The task is to find the pressure that brings the Fermi velocity of Ge2PbC (P3m1) to 6.97 ×10⁵ m/s, within 0.03 ×10⁵ m/s, using rev-vdW-DF2 in VASP 6.6.1. Here the choice is fixed in advance: a run is possible at 0, 2, 4 and 6 GPa and at no other setting.

We start at 6 GPa and get 7.35 ×10⁵ m/s. Look at where we started: an end of the range, and the value was already too high. Only one direction is left, so we go to 4 GPa, which gives 7.17 ×10⁵ m/s.

Put a straight line through the last two results and it crosses the target around 1.8 GPa. The closest setting on offer is 2 GPa, which gives 6.96 ×10⁵ m/s. So we are within the tolerance of the target and can stop here.